This part of the data set asks which of 9 crystals of space group P-6m2 has a minimum direct gap of 5.8 eV, within 0.2 eV. The minimum direct gap is calculated for one candidate at a time with HSE06 in the unnamed code. Before these calculations, all structures were relaxed with a different method, PBE. Below, the candidates are listed with their mean atomic mass, which did not need to be calculated for the search.

\begin{tabular}{lr}
\hline
candidate & mean atomic mass (u) \\
\hline
MgZnO2 & 30 \\
Mn2AsCl & 55 \\
AlGaIn2S6 & 52 \\
La2ScGaO6 & 49 \\
KCdCO3F & 33 \\
AlGaIn2O6 & 42 \\
La2ScAlO6 & 45 \\
KCaCO3F & 23 \\
KSrCO3F & 29 \\
\hline
\end{tabular}

Within crystals of space group P-6m2, previous results show an opposite trend between the two properties: as the mean atomic mass increases, the minimum direct gap mostly decreases. The next candidate is chosen with this in mind.

The search begins with AlGaIn2S6, which gives 1.1 eV. To bring the result up, the search picks a crystal with a lower mean atomic mass: KCaCO3F (23 u). It gives 6.1 eV. The last result is too high, so a crystal with a higher mean atomic mass is next: KSrCO3F, whose mean atomic mass is 29 u. It gives 5.8 eV. With this result the search is complete. It took three runs in total.